Which biaxial strain in the (0001) plane gives Ta4CN (P31m) a density of 14.93 g/cm³, within 0.01 g/cm³? To find out, we ran SevenNet-0 calculations in SevenNet at several settings. We were able to run the calculations at -1, -0.5, 0, +0.5 and +1 %, and at no other settings.

Starting at +1 %, we obtain 14.87 g/cm³.

Because stretching a crystal usually lowers its density, a result that is too low tells us which side of the range to try next. We therefore choose +0.5 % and obtain 14.93 g/cm³.

This is within the tolerance, and the search ends with two runs in total.